For HC2 (P2_1/c), the pressure is sought at which the density equals 1.659 g/cm³ to within 0.010 g/cm³. The runs use rVV10 in the unnamed code. Calculations can be done at 0, 1, 2 and 3 GPa and at no other setting.

The first run, at 0 GPa, gives 1.464 g/cm³. It is known that pressure raises the density. With the current value too low, the search continues at 1 GPa, which yields 1.550 g/cm³. A linear estimate from the last two runs puts the target at about 2.3 GPa. The nearest available setting, 2 GPa, gives 1.615 g/cm³. A straight line through the last two runs reaches the target at about 2.7 GPa. The nearest setting available is 3 GPa, which gives 1.666 g/cm³. This agrees with 1.659 g/cm³ to within the tolerance, and the search is complete.

For reference, the runs are listed below in the sequence in which they were performed.

\begin{tabular}{lr}
\hline
pressure (GPa) & density (g/cm³) \\
\hline
0 & 1.464 \\
1 & 1.550 \\
2 & 1.615 \\
3 & 1.666 \\
\hline
\end{tabular}